### Data for BAs (zinc blende): minimum direct gap against isotropic strain

The isotropic strain at which the minimum direct gap of BAs (zinc blende) comes to 3.44 eV, within 0.01 eV, is sought. Calculations were performed with r2SCAN in the unnamed code. No settings other than 0, +0.5, +1 and +2.5 % were considered in the calculations.

A first run is made at +1 %. It gives 3.40 eV.

The result lies below the target. To find the direction, a second run is performed at 0 %, which yields 3.44 eV. The target 3.44 eV is thereby reached within the tolerance, and no further runs were made.